For TiN (rock salt), the share of N replaced by C was sought at which the density equalled 5.03 g/cm³ to within 0.03 g/cm³. The runs used AM05 in VASP. The workflow allowed runs at 0, 25, 50, 75 and 100 % and at no other settings.

The search began at 25 %, which gave 5.42 g/cm³. As the value exceeded the target and one run could not show the direction, a second run was made at 0 %. It returned 5.54 g/cm³. The step had moved the value the wrong way. A run on the other side, at 50 %, gave 5.29 g/cm³. The last step had gone the right way but not far enough, so the next run was made at 75 %, further on. It gave 5.17 g/cm³. The change was in the right direction but too small. A run further on, at 100 %, gave 5.04 g/cm³. The result lay close enough to the target of 5.03 g/cm³, so the search stopped here.